We go through 12 crystals of space group P-6m2 that contain selenium one at a time, computing the density with LDA in GPAW, until one lands within 0.200 g/cm³ of 3.774 g/cm³. Known beforehand for all candidates, the mean atomic mass is:

```json
[
  {"candidate": "NbSeS", "mean atomic mass (u)": 68},
  {"candidate": "LuNbSe4", "mean atomic mass (u)": 97},
  {"candidate": "TiTeSe", "mean atomic mass (u)": 85},
  {"candidate": "Al2SeS", "mean atomic mass (u)": 41},
  {"candidate": "ReMoSe4", "mean atomic mass (u)": 100},
  {"candidate": "WMoSe2S2", "mean atomic mass (u)": 84},
  {"candidate": "AlSe", "mean atomic mass (u)": 53},
  {"candidate": "Ga2SeS", "mean atomic mass (u)": 63},
  {"candidate": "In2SeS", "mean atomic mass (u)": 85},
  {"candidate": "ReSeS", "mean atomic mass (u)": 99},
  {"candidate": "WSnSe2S2", "mean atomic mass (u)": 87},
  {"candidate": "WMoSe4", "mean atomic mass (u)": 99}
]
```

Among crystals of space group P-6m2 that contain selenium, a higher mean atomic mass mostly goes with a higher density, according to earlier results. The search uses this to pick candidates.

We begin the search at WMoSe4, which yields 8.502 g/cm³.

We need a lower value and turn to AlSe, with a lower mean atomic mass of 53 u. It returns 3.684 g/cm³.

The result meets the target of 3.774 g/cm³, so this crystal is the answer.